We search 13 gallium-doped crystals that contain oxygen for a change in volume per atom of 0.902 % within 0.100 %. The change in volume per atom of each candidate is calculated separately with HSE06 in the unnamed plane-wave code.

Previous calculations give the distance to the site's neighbours of all candidates. They are shown in the following table.

```
candidate  crystal structure                      defect  mean distance to neighbours (Å)
ZnGeO3                   R3c  Ga-doped, cell of 40 atoms                            1.943
Ti3Pb2O8                C2/m  Ga-doped, cell of 26 atoms                            1.843
CoPtO2                  R-3m  Ga-doped, cell of 28 atoms                            2.020
AlAgO2                Pna2_1  Ga-doped, cell of 32 atoms                            1.838
CaTiGeO5                C2/c  Ga-doped, cell of 32 atoms                            1.836
Y2Si2O7               P2_1/m  Ga-doped, cell of 44 atoms                            1.809
InAgO2                  R-3m  Ga-doped, cell of 28 atoms                            2.027
SrCuO2                P4/mmm  Ga-doped, cell of 32 atoms                            1.907
La3SnO3                 C2/m  Ga-doped, cell of 28 atoms                            3.852
ZnAl2O4               spinel  Ga-doped, cell of 56 atoms                            1.977
CaSnO3                   R-3  Ga-doped, cell of 40 atoms                            2.033
CdSiSnO5                C2/c  Ga-doped, cell of 32 atoms                            1.829
In2Si2O7               Fd-3m  Ga-doped, cell of 44 atoms                            1.963
```

Among gallium-doped crystals that contain oxygen, a larger distance to the site's neighbours mostly goes with a smaller change in volume per atom. This is known from earlier results. We use it to choose the next candidate.

The first candidate is Ga-doped InAgO2, with a change in volume per atom of -2.896 %. Since the value is too low, Ga-doped Y2Si2O7 is taken next for its smaller distance to the site's neighbours of 1.809 Å. The result is 1.720 %. Drawing a straight line through the last two results gives a distance to the site's neighbours near 1.848 Å. Ga-doped Ti3Pb2O8, with a distance to the site's neighbours of 1.843 Å, is the nearest candidate left and yields -1.657 %. The value lies below the target. The next choice is Ga-doped CdSiSnO5, with a smaller distance to the site's neighbours of 1.829 Å. It gives 1.755 %. Too high a result calls for a larger distance to the site's neighbours. The candidate Ga-doped AlAgO2, at 1.838 Å, gives 0.838 %. This crystal meets the target within the tolerance. The search is complete.